The task is to find which of 9 crystals that contain strontium has a volume per atom of 11.7 Å³, within 0.5 Å³. The volume per atom is calculated for one candidate at a time, with LDA in SIESTA. The table below gives the mean atomic mass of each candidate, which is already known.

| candidate | structure | mean atomic mass (u) |
|---|---|---|
| SrS | rock salt | 60 |
| SrTe | rock salt | 108 |
| Sr2HfSnO6 | I4/m | 57 |
| BaSrTi2O6 | R3m | 42 |
| SrCd2SbP | P3m1 | 93 |
| Sr2ZrPbO6 | P4/mmm | 57 |
| SrCaO2 | Pnma | 40 |
| SrTiGaIr | F-43m | 99 |
| Sr2ZrSnO6 | P4/mmm | 48 |

To decide which candidate to try, we rely on earlier results for crystals that contain strontium, in which those with a higher mean atomic mass mostly also have a larger volume per atom.

We start with SrCd2SbP and obtain a volume per atom of 25.1 Å³. The value is too high. A lower mean atomic mass should help, so we take Sr2ZrSnO6, whose mean atomic mass is 48 u, and obtain 13.5 Å³. The result is too high, so we pick BaSrTi2O6, which has a lower mean atomic mass of 42 u. Its calculation gives 11.9 Å³. The search is thus finished after three runs, since this crystal is the one we set out to find.